### Finding a wanted Fermi velocity among crystals that contain copper

Among 15 crystals that contain copper, we look for a Fermi velocity of 6.7 ×10⁵ m/s, with a tolerance of 0.3 ×10⁵ m/s. The Fermi velocity is calculated with PBEsol in the unnamed code, one crystal after another.

The volume per atom of each candidate is known from previous calculations and is given in the table.

```json
[
  {"candidate": "Ti2CuRh", "structure": "P4mm", "volume per atom (Å³)": 14.178},
  {"candidate": "TiCuAg", "structure": "P3m1", "volume per atom (Å³)": 14.917},
  {"candidate": "Cu2Au", "structure": "antifluorite", "volume per atom (Å³)": 16.318},
  {"candidate": "MgScCu2", "structure": "Heusler", "volume per atom (Å³)": 15.677},
  {"candidate": "TiCuRhW", "structure": "P4mm", "volume per atom (Å³)": 14.116},
  {"candidate": "Ga2CuIr", "structure": "P4/mmm", "volume per atom (Å³)": 13.449},
  {"candidate": "AlCu2Ru", "structure": "Heusler", "volume per atom (Å³)": 12.546},
  {"candidate": "CuS", "structure": "P4_2/mmc", "volume per atom (Å³)": 17.426},
  {"candidate": "CuRh", "structure": "P-3m1", "volume per atom (Å³)": 12.661},
  {"candidate": "InCuTe2", "structure": "R-3m", "volume per atom (Å³)": 23.942},
  {"candidate": "VCoCu", "structure": "Imm2", "volume per atom (Å³)": 11.241},
  {"candidate": "In2Cu", "structure": "CdI2 type", "volume per atom (Å³)": 20.048},
  {"candidate": "CuIr", "structure": "CsCl type", "volume per atom (Å³)": 12.677},
  {"candidate": "Cu3Sn", "structure": "I4/mmm", "volume per atom (Å³)": 13.782},
  {"candidate": "Cu2PtRh", "structure": "P4mm", "volume per atom (Å³)": 12.877}
]
```

In earlier results for crystals that contain copper, a larger volume per atom usually came with a higher Fermi velocity. The search makes use of this.

We start with Ti2CuRh, which gives 2.6 ×10⁵ m/s. This is too low, so we go to a crystal with a larger volume per atom: In2Cu, whose volume per atom is 20.048 Å³. It gives 11.2 ×10⁵ m/s. A straight line through the last two results puts the target at a volume per atom of about 16.976 Å³. Of the crystals left, CuS comes nearest, at 17.426 Å³, and gives 6.5 ×10⁵ m/s. This is the crystal we were after, which ends the search after three runs.